The question here is what share of P replaced by Sb brings the lattice parameter b of TaNbAs2P2 (Cm) to 3.4401 Å, within 0.0090 Å. Runs with PET-OMat-S in UPET are used to find it. The settings covered by the runs are 0, 25, 50, 75 and 100 %. No other settings can be checked with this data.

The first run, at 75 %, gives 3.5334 Å.
Too high so far. A second point is needed to find the direction, and the run at 50 % gives 3.4418 Å.
This meets the target of 3.4401 Å within the tolerance. The search took two runs in total.